The goal is a mean nearest-neighbour distance of 1.9813 Å for PbTiO3 (P4mm), within 0.0004 Å. We look for the shear strain between [001] and [100] that gives it. The runs use PBEsol in the unnamed plane-wave code. Nothing between the listed points is computed. The available settings are 0, +0.75, +1.5 and +2.25 %.

First try: +0.75 %. That gives 1.9871 Å. That is too high. One run does not tell us which way to go, so we try +2.25 %. It gives 1.9813 Å. That is close enough to the target. The search took two runs.